Using PBEsol in VASP, we searched for the biaxial strain in the (100) plane at which the mean nearest-neighbour distance of TiNbO4 (Cmmm) came to 1.953 Å, within 0.002 Å. We were able to run the calculations at -3, -2, -1 and 0 % and at no other settings.

A first run was made at -3 %. It gave 1.936 Å.

At this point the value was too low. From physics, stretching a crystal usually moves its atoms apart. Following this, -1 % was run next and gave 1.969 Å.

From a straight line through the two most recent runs, the target lay at about -2.0 %. The next run was made at -2 %, the nearest available setting, and gave 1.953 Å.

As this was close enough to 1.953 Å, the search was finished.